We look for a crystal among 10 antimony-doped crystals whose change in volume per atom is 2.01 %, to within 0.10 %. Each candidate is calculated in turn with PET-OMAD-S, using UPET. The following table lists the distance to the site's neighbours of each candidate, taken from earlier calculations.

| candidate | crystal structure | defect | mean distance to neighbours (Å) |
|---|---|---|---|
| Ba2Nb5O9 | P4/mmm | Sb-doped, cell of 32 atoms | 2.2535 |
| Si5Ge | P3m1 | Sb-doped, cell of 36 atoms | 2.5622 |
| Ge7Sn | R3m | Sb-doped, cell of 32 atoms | 2.6591 |
| TaPbS2 | P6_3/mmc | Sb-doped, cell of 32 atoms | 2.8474 |
| SiSn | Pmma | Sb-doped, cell of 32 atoms | 2.7215 |
| Ge3Sn3N8 | C2 | Sb-doped, cell of 28 atoms | 2.0003 |
| Au6GeSn | Pmm2 | Sb-doped, cell of 32 atoms | 2.9606 |
| Co4SiGe3 | R3 | Sb-doped, cell of 32 atoms | 2.6909 |
| AlGa2As3 | C222 | Sb-doped, cell of 24 atoms | 2.5932 |
| SiGe6Sn | P3m1 | Sb-doped, cell of 32 atoms | 2.6406 |

Since earlier results for antimony-doped crystals show that a larger distance to the site's neighbours mostly goes with a smaller change in volume per atom, the distance to the site's neighbours serves as a guide in this search.

1. For Sb-doped Ba2Nb5O9, the first crystal calculated, the result is 3.51 %.
2. To bring the value down, we go to a larger distance to the site's neighbours. The candidate Sb-doped AlGa2As3, at 2.5932 Å, gives 2.03 %.

The search is complete after two runs, with this crystal as the result.